### Which of the crystals that contain zinc has the Young's modulus we are after?

Out of 11 crystals that contain zinc, which one comes to a Young's modulus of 59.6 GPa, within 1.0 GPa? We check the candidates one after another with Stillinger-Weber in LAMMPS. We can start from earlier results, which give the following values of mean nearest-neighbour distance for the candidates.

```
candidate          mean nearest-neighbour distance (Å)
Zn2Cd3Te5 (R3m)                                 2.7088
ZnCdSe2 (P3m1)                                  2.4941
Zn4HgTe5 (Imm2)                                 2.6559
ZnHgSe2 (Cm)                                    2.5026
Zn4TeS3 (Cm)                                    2.3984
Zn3CdHg2Te6 (Cm)                                2.6892
Zn6TeSe4S (P3m1)                                2.4513
ZnHg2SeS2 (I-4m2)                               2.4669
Zn6Te2SeS3 (Pmm2)                               2.4387
Zn4TeSe3 (Amm2)                                 2.4853
Zn2Cd2Se3S (Pm)                                 2.4490
```

The choice is guided by a pattern seen earlier in crystals that contain zinc. Those whose mean nearest-neighbour distance is larger mostly have a lower Young's modulus.

The first candidate is Zn4TeSe3, with a Young's modulus of 87.3 GPa.

The result is above the target, so we turn to a crystal with a larger mean nearest-neighbour distance, namely Zn4HgTe5 (2.6559 Å), which gives 50.5 GPa.

That is too low, so the next pick has a smaller mean nearest-neighbour distance: ZnHgSe2, at 2.5026 Å. It gives 59.6 GPa.

That matches the target of 59.6 GPa, so this crystal is the one the search was after.